**Strain normal to the plane of Al4NiCu3 (P4/mmm) as a function of biaxial strain in the (110) plane**

We asked at which biaxial strain in the (110) plane the strain normal to the plane of Al4NiCu3 (P4/mmm) reaches 0.528 %, to within 0.100 %, and answered this with PET-OMat-S calculations in UPET. Runs could be performed only at -1.5, -0.75, +0.75 and +1.5 %.

A first run at −1.5 % gives 1.218 %.

At this point the value is too high. It is known that a crystal that is stretched in a plane usually gets thinner across it. Following this, we chose −0.75 %, which gives 0.557 %. This value is close enough to the target of 0.528 %, and no further runs are needed.